Finding the biaxial strain in the (0001) plane at which IrRu (WC type) reached a chosen volume per atom

In this example we wanted to know at which biaxial strain in the (0001) plane the volume per atom of IrRu (WC type) reached 13.49 Å³, within 0.03 Å³. We answered this with PBEsol calculations in Quantum ESPRESSO 7.5. We could only run calculations at -3, -2, -1 and 0 %, so we limited the search to these settings.

We began with a run at 0 %, which gave 13.68 Å³.

At this point the value was too high. We knew that stretching a crystal usually gives it more volume, so we chose −2 % as the next setting, on the side that this pointed to. It gave 13.28 Å³.

Using a linear estimate from the last two runs, we expected the target at about −0.9 %. The run at −1 %, the nearest available setting, gave 13.48 Å³.

That result fell within the tolerance of the target, and we ended the search after three runs.